# The mean nearest-neighbour distance of TaGaO4 (P2/c) as a function of the share of Ta replaced by Nb

The task is to find the share of Ta replaced by Nb that brings the mean nearest-neighbour distance of TaGaO4 (P2/c) to 1.916 Å, within 0.001 Å. Each run is a calculation with HSE06 in VASP. Calculations are available only at the following settings: 0, 25, 50, 75 and 100 %.

We begin at 25 %. The result is 1.924 Å. The result lies too high. A single run cannot tell us the direction. A second run at 0 % gives 1.929 Å. A linear estimate from the last two results points to about 65 %. We take the closest setting, 75 %, and obtain 1.916 Å. This is within the tolerance. No further run is needed.